Finding the isotropic strain that gives Cu2ZnSnS4 (I-4) a chosen shortest interatomic distance

For Cu2ZnSnS4 (I-4), we searched for the isotropic strain at which the shortest interatomic distance equals 2.392 Å to within 0.004 Å, using PBE as implemented in the unnamed plane-wave code. Only the settings 0, +0.75, +1.5, +2.25 and +3 % are accessible in these calculations.

At +1.5 %, the first calculation yields 2.354 Å.
At this point the value is too low. It is known that stretching the lattice lengthens the bonds. Following this, we chose +2.25 %, which gives 2.374 Å.
Fitting a straight line to the last two points gives an estimate of about +2.92 %. The next run is at the nearest available setting, +3 %, and gives 2.393 Å.
The result falls within the tolerance, which completes the search after three runs.